Using VASP with PBEsol, the band gap was computed candidate by candidate to find which of 11 crystals that contain caesium comes to 1.269 eV within 0.100 eV.

Each candidate's formation energy has been obtained in earlier calculations. The values are summarised in the following table.

| candidate | structure | formation energy (eV/atom) |
|---|---|---|
| CsK3I4 | Pm-3m | -1.618 |
| Cs4I3Cl | Im-3m | -1.748 |
| CsZr2BiO6 | P4/mmm | -2.585 |
| Cs3RbPd2C4 | Cm | 0.055 |
| Cs2Pb2I3Br3 | Pmmm | -1.275 |
| CsMnH3 | cubic perovskite | 0.122 |
| CsSrCl3 | cubic perovskite | -2.328 |
| CsKMgTe2 | P-4m2 | -0.706 |
| Cs2SiAsP | Ima2 | -0.501 |
| Cs2CdSeSO6 | R3m | -1.480 |
| Cs3TaNb2O9 | Cmmm | -2.444 |

For crystals that contain caesium, earlier results indicate that the band gap is mostly smaller where the formation energy is higher. This relation was used to choose candidates. The first candidate is Cs2CdSeSO6, with a calculated band gap of 3.288 eV. Too high. A crystal with a higher formation energy is chosen, Cs3RbPd2C4 (0.055 eV/atom), and gives 1.647 eV. The value lies above the target. The search therefore moves to CsMnH3, whose formation energy of 0.122 eV/atom is higher, and obtains 1.285 eV. This matches 1.269 eV within the tolerance, and the search ends with this crystal.